The density of SiSn (Cm) should come to 4.23 g/cm³ (tolerance 0.01 g/cm³). The biaxial strain in the (010) plane is varied, and each setting is calculated with PBE in CP2K. The available settings are -2, -1, 0, +1 and +2 %, and no others can be run.

At -1 % the result is 4.41 g/cm³.

Stretching a crystal usually lowers its density. With the value too high, that points to 0 % as the next setting. Result: 4.35 g/cm³.

On a linear estimate the target lies at about +2.0 %. The closest setting that can be run is +2 %: 4.23 g/cm³.

This meets the target of 4.23 g/cm³. Search ends.